**Finding the thickness of a film with (010) faces at which NbMo (Cmmm) reaches a target density of states near the Fermi level**

For NbMo (Cmmm), which thickness of a film with (010) faces brings the density of states near the Fermi level to 1.29 states/eV per atom, within 0.03 states/eV per atom? We calculate it with PBEsol, using Quantum ESPRESSO. The available runs are at 4.5, 9.1, 13.6 and 18.2 Å only.

At 9.1 Å the result is 0.90 states/eV per atom. That is too low. One run does not tell us which way to go, so we try 18.2 Å next and get 0.76 states/eV per atom. The last step moved away from the target. At 4.5 Å, on the opposite side, we get 1.28 states/eV per atom. That lands within the tolerance around the target 1.29 states/eV per atom, and we stop.